Among 11 crystals that contain germanium, we look for one whose maximum zone-centre phonon frequency without LO shift comes to 538.2 cm⁻¹, with a tolerance of 20.0 cm⁻¹. We compute the maximum zone-centre phonon frequency without LO shift candidate by candidate, using PET-MAD-S 1.6 in UPET 0.3.1. From earlier calculations, I already know the bulk modulus of every candidate:

```json
[
  {"candidate": "Ge3SeS2", "structure": "P-3m1", "bulk modulus (GPa)": 57.1},
  {"candidate": "WMoSi3Ge", "structure": "Cm", "bulk modulus (GPa)": 187.5},
  {"candidate": "TiNbGeC", "structure": "R3m", "bulk modulus (GPa)": 144.5},
  {"candidate": "Ga2GeTe", "structure": "I-42d", "bulk modulus (GPa)": 54.5},
  {"candidate": "TlGeI3", "structure": "Cmcm", "bulk modulus (GPa)": 19.2},
  {"candidate": "Si5Ge5Sn2C2", "structure": "R3m", "bulk modulus (GPa)": 83.6},
  {"candidate": "GeSn4Te5", "structure": "R-3m", "bulk modulus (GPa)": 38.8},
  {"candidate": "HfGe5N8", "structure": "Pm", "bulk modulus (GPa)": 165.0},
  {"candidate": "Si4GePb", "structure": "P3m1", "bulk modulus (GPa)": 65.8},
  {"candidate": "HfSi2Ge2C", "structure": "P3m1", "bulk modulus (GPa)": 103.4},
  {"candidate": "ReGe2", "structure": "I4/mmm", "bulk modulus (GPa)": 142.4}
]
```

Earlier results show a trend for crystals that contain germanium. When their bulk modulus is higher, their maximum zone-centre phonon frequency without LO shift is mostly higher as well, so I let this guide the choice.

For the first candidate, HfGe5N8, we obtain 956.3 cm⁻¹. Because the result is too high, we move to a lower bulk modulus and choose Si5Ge5Sn2C2 (83.6 GPa). Its result is 755.5 cm⁻¹. With the result above the target, we turn to a lower bulk modulus. The candidate GeSn4Te5 has a bulk modulus of 38.8 GPa and gives 143.0 cm⁻¹. The last two results suggest, by a straight line, a bulk modulus of about 67.7 GPa for the target. Among the candidates left, Si4GePb (65.8 GPa) is nearest, and its result is 484.0 cm⁻¹. The search toward the target of 538.2 cm⁻¹ ends without a match. Based on the results and the rule I follow, the bulk modulus should lie between 65.8 GPa and 83.6 GPa, but none of the candidates I have not yet tried falls there. The closest value belongs to Si4GePb: 484.0 cm⁻¹.